I looked for the strain along [11-20] under uniaxial stress at which the volume per atom of ZrSiC2 (P3m1) comes to 13.629 Å³, within 0.009 Å³, using PET-OMat-S in UPET. Settings other than -1.2, 0, +1.2 and +2.4 % cannot be run.

Starting at 0 % gives 13.578 Å³. The value so far is too low. Since stretching a crystal usually gives it more volume, the next run was +1.2 %, which gave 13.630 Å³.

The result is within the tolerance. The search is finished after two runs. By interpolation, the exact target of 13.629 Å³ lies at about +1.18 %.